Finding the biaxial strain in the (001) plane for a set volume per atom in In4SbAs3 (P-43m)

The search varies the biaxial strain in the (001) plane until the volume per atom of In4SbAs3 (P-43m) matches 30.519 Å³ within 0.040 Å³, using PBEsol in VASP. Runs are possible at 0, +1, +2 and +3 % only.

The initial setting is 0 %, and the result is 29.820 Å³. The value so far is too low. Since stretching a crystal usually gives it more volume, the search moves to +2 %, which gives 30.294 Å³.

A linear estimate from the last two runs puts the target near +2.9 %. The run at +3 %, the closest setting available, gives 30.523 Å³. With this result inside the tolerance, the search concludes after three runs.